Using GPAW with HSE06@PBE, I determine at which pressure the minimum direct gap of InAlN2 (P3m1) is 2.199 eV, to within 0.020 eV. The crystal structures were relaxed beforehand with PBEsol. The set of settings I can compute is fixed to 0, 5, 10, 15 and 20 GPa, and no other setting can be checked.

At 0 GPa, the first calculation yields 2.052 eV. Because the starting setting was already at the edge of the range and its result was too low, the search can only move in one direction. I take 10 GPa and obtain 2.248 eV. The target lies between the results at 0 GPa and 10 GPa, so I run at 5 GPa, which lies between them. It gives 2.155 eV. No available setting meets the tolerance. The target of 2.199 eV lies between the results for 5 GPa and 10 GPa, which are neighbouring settings, but neither result is close enough. The closer of the two is 5 GPa, at 2.155 eV. A straight line between the two results reaches 2.199 eV at about 7.4 GPa.

The table below lists all runs described above, in the order in which I made them.

```
pressure (GPa)  minimum direct gap (eV)
0                                 2.052
10                                2.248
5                                 2.155
```